For CaLi2SiO4 (I-42m), which thickness of a film with (100) faces brings the mean nearest-neighbour distance to 1.7778 Å, within 0.0010 Å? We calculate it with PBEsol, using VASP. Any run has to use one of 5, 7.6, 10.1 and 12.6 Å. Settings in between are not available.

Run one, at 10.1 Å: 1.7939 Å. That is too high. One run does not tell us which way to go, so we try 12.6 Å next and get 1.7969 Å. Wrong direction. We switch to 7.6 Å on the other side and get 1.7888 Å. Good direction, not there yet. Going further to 5 Å gives 1.7776 Å. The result matches 1.7778 Å within the tolerance, which ends the search after four runs.